Biaxial strain in the (010) plane required for a target density in WMoO6 (Pmn2_1)

At which biaxial strain in the (010) plane does the density of WMoO6 (Pmn2_1) come to 6.095 g/cm³, within 0.004 g/cm³? Calculations with rev-vdW-DF2 in VASP 6.6.1 answer this. The available settings are limited to -1, 0, +1 and +2 %, and no runs are possible between or beyond them.

The first run, at 0 %, gives 6.124 g/cm³. The value so far is too high. Since stretching a crystal usually lowers its density, the next run moves to +2 %, which gives 6.059 g/cm³. From the last two runs, a linear estimate places the target near +0.9 %. The run at +1 %, the nearest available setting, gives 6.096 g/cm³. The value falls within the tolerance of the target, which completes the search in three runs.

The runs discussed so far are summarized below, in the sequence in which they were performed.

| strain (%) | density (g/cm³) |
|---|---|
| 0 | 6.124 |
| 2 | 6.059 |
| 1 | 6.096 |